### Finding the biaxial strain in its plane that gives Bi5SbTe8Se (single layer) a chosen band gap

For Bi5SbTe8Se (single layer), we look for the biaxial strain in its plane at which the band gap equals 1.132 eV within 0.020 eV. Each run uses r2SCAN in GPAW 26.7.0. Our calculations admit no settings other than -2, -1, 0, +1 and +2 %.

At 0 %, the starting point, the calculation yields 0.974 eV. The result lies below the target. Since a single run does not show the direction, we try -2 % next and obtain 1.145 eV. That meets the target: at -2 % the value is 1.145 eV, after two runs.